Target: a minimum direct gap of 1.3 eV, within 0.1 eV. Candidates: 8 crystals with the wurtzite structure. Each is calculated in turn with HSE06@PBE in GPAW 26.7.0. Each crystal structure was first relaxed with r2SCAN. The present values were calculated afterwards.

The following table gives each candidate with its mean atomic mass, known beforehand.

```
candidate  mean atomic mass (u)
AlP                          29
CdSe                         96
InP                          73
LiI                          67
CdS                          72
MgTe                         76
GaP                          50
BP                           21
```

The choice of candidates relies on earlier results for crystals with the wurtzite structure. There, the minimum direct gap mostly falls as the mean atomic mass rises. Those with a higher mean atomic mass mostly have a smaller minimum direct gap. The search starts with GaP. The calculated minimum direct gap is 2.1 eV. The value lies above the target. So the next candidate should have a higher mean atomic mass. LiI is chosen, at 67 u. Its result is 5.3 eV. The step to LiI went the wrong way. The mean atomic mass is therefore not the only factor. Since the value is too high, CdSe follows. Its mean atomic mass of 96 u is higher. The calculation gives 1.4 eV. This crystal is the one sought. The search ends after three runs.